## Selecting among crystals that contain fluorine by volume per atom

The question is which of 13 crystals that contain fluorine has a volume per atom of 16.4 Å³, within 0.5 Å³. The volume per atom is calculated with MACE-MPA-0 in MACE 0.3.16, for one candidate at a time.

The mean atomic mass is already known for all candidates. It is given in the table below.

```
candidate	structure	mean atomic mass (u)
Cs2NaCrF6	Fm-3m	45.48
MgZn3F8	Immm	31.04
BaPdF4	I4/mcm	53.29
K2NaMnF6	I4/mmm	27.01
Cs2ZnMoF6	Fm-3m	54.11
Na2ClF	P4/mmm	25.11
Cs2NaAlF6	Fm-3m	42.98
VF2	rutile	29.65
Sr2FeO3F	P4/nmm	42.58
RbF	zinc blende	52.23
LuF3	ReO3 type	57.99
K4CrPtF12	R-3m	35.08
CaF2	rutile	26.02
```

Among crystals that contain fluorine, the mean atomic mass and the volume per atom mostly rise together. So a higher mean atomic mass points to a larger volume per atom. This guides the next choice. The search starts with Sr2FeO3F. It gives 14.6 Å³. Since this is too low, Cs2NaCrF6 is chosen next. Its mean atomic mass, 45.48 u, is higher. It gives 17.7 Å³. A linear estimate from the last two results places the target near a mean atomic mass of 44.26 u. The closest remaining candidate is Cs2NaAlF6 (42.98 u). It gives 16.7 Å³. The value is close enough to 16.4 Å³. This crystal is therefore the answer.